Calculations with PBEsol in GPAW 26.7.0 are used to determine the biaxial strain in the (001) plane at which the strain normal to the plane of Ta2Nb2Mo2C3 (C2/m) comes to -1.61 %, within a tolerance of 0.20 %. In answering it, we can draw only on calculations at -3, -1.5, +1.5 and +3 %, the settings at which runs are possible.

We begin at -1.5 %, where the calculation yields 0.86 %. The result up to this point is too high. It is known that a crystal that is stretched in a plane usually gets thinner across it, so the setting has to be shifted accordingly, and with +3 % the calculation gives -1.49 %. The target is met at +3 %, where the result is -1.49 %. This took two runs.